This section searches 9 crystals that contain cadmium for a minimum direct gap of 4.4 eV, with a tolerance of 0.1 eV. Each candidate is calculated in turn with HSEsol using VASP. The geometries had been optimized with r2SCAN prior to the calculations reported here.

For all candidates, the mean atomic mass is already available, as listed below.

```
candidate           mean atomic mass (u)
Cd5Se2S3 (R3m)                     81.62
Mg2ZnCd3S6 (P2/m)                  53.63
Cd2SeS (P4/mmm)                    83.96
HfCdO3 (C2/m)                      67.78
Cd5TeSe2S2 (I-4m2)                 91.17
Sc2CdTe4 (I-4)                    101.82
CdCu2GeTe4 (I-4)                  102.82
Cd4SeS3 (Pm)                       78.10
CdS (wurtzite)                     72.23
```

Within crystals that contain cadmium, earlier results link a higher mean atomic mass to a smaller value of minimum direct gap in most cases. The candidates are chosen accordingly.

Starting with Cd5Se2S3, the minimum direct gap is found to be 1.5 eV. This result is too low, so the next candidate has a lower mean atomic mass: HfCdO3, with 67.78 u. It gives 4.4 eV. This crystal fulfils the condition, which concludes the search.